The task is to find the pressure at which the volume per atom of KLaHfTiO6 (F-43m) reaches 12.53 Å³, within 0.02 Å³. This is answered by calculations with r2SCAN in VASP. A run may be performed at each of the settings 0, 2, 4, 6 and 8 GPa, but at no other setting.

The search begins at 0 GPa, where the result is 12.79 Å³. It is known that pressure lowers the volume per atom. As the value so far is too high, the next setting lies on the side this indicates, and the run at 2 GPa gives 12.66 Å³. The straight line through the two most recent results meets the target at roughly 4.0 GPa. At 4 GPa, the nearest setting available, the result is 12.53 Å³. The result agrees with the target of 12.53 Å³ within the tolerance, so the search is complete after three runs.

The runs described above are listed in the table below, in the order in which they were carried out.

| pressure (GPa) | volume per atom (Å³) |
|---|---|
| 0 | 12.79 |
| 2 | 12.66 |
| 4 | 12.53 |